Biaxial strain in the (110) plane as a control parameter for the mean nearest-neighbour distance of TaN (I4_1md)

For TaN (I4_1md), the biaxial strain in the (110) plane required to bring the mean nearest-neighbour distance to 2.185 Å, within 0.002 Å, was established by a series of r2SCAN calculations with VASP 6.6.1. No runs are possible at settings other than -1.5, -1, -0.5 and 0 %.

At 0 %, a value of 2.218 Å was obtained. The value obtained so far was too high. Since stretching a crystal usually moves its atoms apart, the search moved to −1 %, which gave 2.196 Å. From a straight line through the two most recent points, the target is expected at about −1.50 %. The run at −1.5 %, the nearest available setting, yielded 2.185 Å. This is within the tolerance, and the search was therefore ended.